### Finding the thickness of a film with (001) faces at which HfN (rock salt) reaches a chosen work function

Calculations with PBE in Quantum ESPRESSO are used to find out which thickness of a film with (001) faces brings the work function of HfN (rock salt) to 2.269 eV, to within 0.004 eV. Calculations can only be carried out at the following settings: 4.5, 9.1, 13.6 and 18.2 Å.

Starting at 13.6 Å, the calculated value is 2.281 eV. So far the value is too high, and one run cannot tell which way to go. The second run, at 18.2 Å, gives 2.270 eV. This is within the tolerance of the target, so the search ends here.